Aim: find the biaxial strain in the (0001) plane at which the density of states near the Fermi level of Nb3AlC2 (P6_3/mmc) reaches 0.265 states/eV per atom, within 0.006 states/eV per atom. Calculations with optB88-vdW in CP2K answer this. The structures used here come from a relaxation with r2SCAN. That step came first. The choice of setting is limited to -2, -1, 0, +1 and +2 %.

Run 1 is at +2 %. It gives 0.362 states/eV per atom. The value from the first run is too high. That run used an extreme setting, so only one direction is left. We take 0 % next. The result is 0.295 states/eV per atom. The last two runs define a straight line. It meets the target near -0.9 %. The closest setting is -1 %, which gives 0.266 states/eV per atom. This is close enough. The search stops.